TaAs (WC type): finding the biaxial strain in the (0001) plane that gives a target volume per atom

This section finds the biaxial strain in the (0001) plane that gives TaAs (WC type) a volume per atom of 18.275 Å³, within 0.060 Å³. All runs used PBE as implemented in VASP. Only -3, -1.5, 0, +1.5 and +3 % are available as settings for the runs.

The first run, at -1.5 %, gives 17.308 Å³.
The current result is too low. Because stretching a crystal usually gives it more volume, the search moved to +1.5 %, which gave 17.944 Å³.
A straight line through the last two runs points to about +3.1 %. The run at +3 %, the nearest setting, gives 18.273 Å³.
The result is close enough to 18.275 Å³, so no further runs were needed.

The table below lists all runs in the order in which they were made.

| strain (%) | volume per atom (Å³) |
|---|---|
| -1.5 | 17.308 |
| 1.5 | 17.944 |
| 3 | 18.273 |